### Biaxial strain in its plane required for a target minimum direct gap in Ge2PBr (single layer)

To find at which biaxial strain in its plane the minimum direct gap of Ge2PBr (single layer) comes to 1.375 eV, within 0.005 eV, we ran calculations with r2SCAN in GPAW. The calculations were performed on crystal structures previously relaxed with PBEsol. Runs are possible at -2, -1, 0, +1 and +2 % and at no other setting.

We start at 0 %, which gives 1.394 eV. The value is above the target. With only one run it is not yet clear which direction lowers it, so the next run is at +2 %, which gives 1.353 eV. A linear estimate from the last two runs puts the target at about +0.9 %. We run the nearest available setting, +1 %, and get 1.372 eV. This is within the tolerance, so the search ends here after three runs.